Search over share of Hf replaced by Ti for the density of ZrHf3O8 (I-42m)

The aim was a density of 9.7 g/cm³ for ZrHf3O8 (I-42m), with a tolerance of 0.2 g/cm³, reached by varying the share of Hf replaced by Ti. All runs were done in VASP 6.6.1 at the PBEsol level. Runs were available for 0, 33.3, 66.7 and 100 %, and only for these.

The run at 66.7 % came first and yielded 6.5 g/cm³.

The first value fell short of the target, and a second run at 0 % was needed to find the direction. It gave 9.6 g/cm³.

The result lay within the tolerance of the target, so no further runs were made.